**Picking one of the crystals of space group Cm that contain nitrogen by its shear modulus**

Which of 13 crystals of space group Cm that contain nitrogen has a shear modulus of 103 GPa, within 5 GPa? To find out, we calculate the shear modulus for one candidate after another with PET-MAD-S 1.6 in UPET 0.3.1.

The table below collects the formation energy for every candidate, taken from earlier calculations.

| candidate | formation energy (eV/atom) |
|---|---|
| ScAl4InN6 | -1.427 |
| AlIn5AsPN4 | -0.222 |
| HfTi5CN5 | -1.846 |
| Al2GaSb2N | -0.275 |
| Zr4HfV2N7 | -1.693 |
| NaLiSi4N6 | -1.279 |
| AlInSbN | -0.261 |
| Al4Ga2AsN5 | -1.011 |
| Ga3In3B2N8 | -0.282 |
| Y3Sc2AlN6 | -1.852 |
| AlGa5N6 | -0.839 |
| In3SbAsN | -0.033 |
| TaWCN | -0.638 |

For crystals of space group Cm that contain nitrogen, earlier results suggest that the formation energy and the shear modulus mostly move in opposite directions, so those with a higher formation energy tend to have a lower shear modulus. This guides the choice. For In3SbAsN, the first candidate, the calculation yields 26 GPa. Below target. The next choice is Al4Ga2AsN5, with a lower formation energy of -1.011 eV/atom. Its result is 101 GPa. With this result the search is complete, as this crystal is the one we set out to find.